The question here is at which biaxial strain in the (100) plane the strain normal to the plane of NbPd3 (I4/mmm) reaches 2.1 %, within 0.2 %, and we answer it with PBE calculations in VASP. Now, runs can be done at -1.6, -0.8, +0.8 and +1.6 %, but not at any other setting.

First we try -0.8 %. That gives 1.0 %. What we have so far is too low. Physics helps here: a crystal that is stretched in a plane usually gets thinner across it. Following that, the next setting is -1.6 %, and it gives 2.0 %. That is within the tolerance of the target, so the search stops here.